Which biaxial strain in the (111) plane brings the in-plane stress of FeNi2S4 (spinel) to 0.789 GPa, give or take 0.100 GPa? Runs with CHGNet 0.3.0 in the chgnet package settle it. The available runs cover -1.5, -0.75, +0.75 and +1.5 % and nothing in between.

We start at -0.75 % and obtain -0.738 GPa. So far the result is too low, and more stretching needs more tensile stress. That points the search toward +1.5 %, where the value becomes 1.368 GPa. The last two results, joined by a straight line, suggest about +0.88 %. At +0.75 %, the nearest setting on offer, the value is 0.790 GPa. This result falls inside the tolerance, and the search stops here.